Films with (001) faces: screening by electron affinity

Goal: which of 11 films with (001) faces has an electron affinity of 3.63 eV, within 0.10 eV? Electron affinity calculated one candidate at a time, with r2SCAN in VASP 6.6.1. Relaxation was done separately, with PBEsol. Earlier calculations give the band gap of each candidate. They are listed below.

| candidate | crystal structure | film | band gap (eV) |
|---|---|---|---|
| ZrO2(001) | P2_1/c | 7.8 Å | 4.3 |
| K2Na3Cl5(001) | – | 14 Å, K at the surface | 5.5 |
| CaTiO3(001) | Pnma | 8.0 Å | 2.7 |
| LiGaO2(001) | I4_1/amd | 8.5 Å | 2.1 |
| Si3Ge2(001) | C2/m | 16.0 Å, H-capped | 1.2 |
| Si3Ge(001) | P2/m | 6.7 Å, H-capped | 1.3 |
| ZrGeSeO3(001) | – | 10 Å, Se at the surface | 0.6 |
| SiGe7(001) | C2/m | 8.0 Å, H-capped | 1.4 |
| CsBr(001) | rock salt | 3.6 Å | 4.9 |
| SiO2(001) | rutile | 4.0 Å | 2.7 |
| GeSnO4(001) | P-42_1m | 6.1 Å | 1.9 |

We pick using a trend seen before in films with (001) faces. Those with a larger band gap mostly have a smaller electron affinity. The trend is not assumed beyond films with (001) faces. First calculation, ZrGeSeO3(001): 4.44 eV. Over target, so larger band gap next. Candidate Si3Ge(001), band gap 1.3 eV. Result: 3.49 eV. Linear estimate: band gap near 1.2 eV. Nearest remaining candidate is Si3Ge2(001), at 1.2 eV. Got 3.69 eV. This is the one. We stop here.